At which biaxial strain in the (001) plane does the density of In4As3P (Pmm2) come to 5.311 g/cm³, within 0.010 g/cm³? We answer this with PET-MAD-S 1.6 calculations in UPET. Runs are available at -2.4, -1.2, 0, +1.2 and +2.4 % and at no other setting.

We start at 0 % and obtain 5.354 g/cm³.

It is known that stretching a crystal usually lowers its density. As the present result is too high, the search continues with +2.4 % and finds 5.257 g/cm³.

The linear estimate from the last two runs points to about +1.1 %, so we run at +1.2 %, the closest available setting. It yields 5.305 g/cm³.

The result lies within the tolerance, which ends the search after three runs.